We look for the share of As replaced by P that gives SrZn2SbAs (P3m1) a density of 5.596 g/cm³, within 0.020 g/cm³, using PBEsol calculations in VASP. The available runs cover 0, 33.3, 66.7 and 100 % and nothing in between.

We start at 66.7 % and obtain 5.457 g/cm³. The result lies below the target, and one run cannot tell whether to raise or lower the setting. A second run at 100 % probes this and gives 5.325 g/cm³. Drawing a straight line through the last two points puts the target near 32 %. The closest setting we can use is 33.3 %, and it yields 5.584 g/cm³. This is within tolerance, so 33.3 % is the answer, giving 5.584 g/cm³ after three runs.